**A screen of crystals of space group P2 for a target formation energy**

Candidates are calculated one after another until one has a formation energy of -0.50 eV/atom, within 0.10 eV/atom. The pool holds 10 crystals of space group P2. The method is PBEsol in GPAW. The table below lists one value per candidate. That value is the volume per atom, taken from earlier calculations.

```
candidate,volume per atom (Å³)
AlCuMo2S8,16.77
HfTaVSi6,14.29
AlCuMo2O8,10.22
YScNb2O8,11.39
GeSn3Pb4,36.02
AlCuMo2Se8,19.66
MgZnMo2O8,10.81
MgHfTa2O8,11.56
InAu9Sn2,18.45
SiGeO4,13.22
```

For crystals of space group P2, the volume per atom and the formation energy tend to rise together. A larger volume per atom usually means a higher formation energy. The search uses this pattern. The first candidate is MgHfTa2O8. Its formation energy comes out as -3.06 eV/atom. The value is too low. The search moves to a larger volume per atom. For AlCuMo2Se8, with 19.66 Å³, the result is -0.31 eV/atom. If the last two results are joined by a straight line, the target corresponds to a volume per atom of roughly 19.10 Å³. Among those not yet calculated, InAu9Sn2 (18.45 Å³) is nearest, and the result is -0.09 eV/atom. The calculation for InAu9Sn2 did not bring the target closer. Clearly the volume per atom does not decide alone. The search continues. Since the value lies above the target, we turn to AlCuMo2S8, whose volume per atom is smaller at 16.77 Å³. It gives -0.49 eV/atom. The crystal matches the target within the tolerance. No further candidates are needed.